Search among crystals of space group Cm for a crystal with the wanted minimum direct gap

This search looks for a crystal with a minimum direct gap of 1.07 eV, within 0.09 eV, among 10 crystals of space group Cm. Each candidate in turn gets an r2SCAN calculation in the unnamed code. Earlier calculations provide the following values of the volume per atom for the candidates.

| candidate | volume per atom (Å³) |
|---|---|
| Y2ScAlN4 | 12.6 |
| AlGa4InN6 | 11.8 |
| AlGa2BiO6 | 11.9 |
| BeCu2SiSeS3 | 17.3 |
| Ti2WMoO8 | 12.2 |
| ScAl3Ga2N6 | 11.4 |
| NbIn2SbO8 | 14.2 |
| CuAg2C3S3N3 | 20.5 |
| ZnAu2SnSe3S | 25.1 |
| In4Te5O | 35.7 |

For crystals of space group Cm, earlier results indicate that the volume per atom and the minimum direct gap mostly move in opposite directions. The search therefore picks candidates by their volume per atom. First, we calculate Y2ScAlN4 and obtain 1.61 eV. Too high, so we turn to BeCu2SiSeS3, whose volume per atom of 17.3 Å³ is larger. It gives 1.73 eV. The value for BeCu2SiSeS3 departs from the target instead of approaching it, so the volume per atom alone does not guide the search reliably. Further candidates follow. To bring the result down toward the target, we choose a larger volume per atom: CuAg2C3S3N3 with 20.5 Å³, giving 2.75 eV. With CuAg2C3S3N3, the result moves the wrong way despite the rule of thumb. Other factors besides the volume per atom matter, and the search goes on. To bring the result down toward the target, we choose a larger volume per atom: In4Te5O with 35.7 Å³, giving 1.06 eV. With this result, the crystal matches the target, and the search finishes.